The question is at which biaxial strain in the (110) plane the density of BaSrHf2O6 (P4/mmm) reaches 8.11 g/cm³, within 0.02 g/cm³. Calculations with PET-OMAD-S in UPET answer it. Runs are available only at -1.6, -0.8, 0, +0.8 and +1.6 %.

The search starts at 0 %. The result is 8.02 g/cm³. So far the result is too low. Because stretching a crystal usually lowers its density, the search moved to -0.8 %. That run gave 8.11 g/cm³. This is within the tolerance of the target, so the search stops.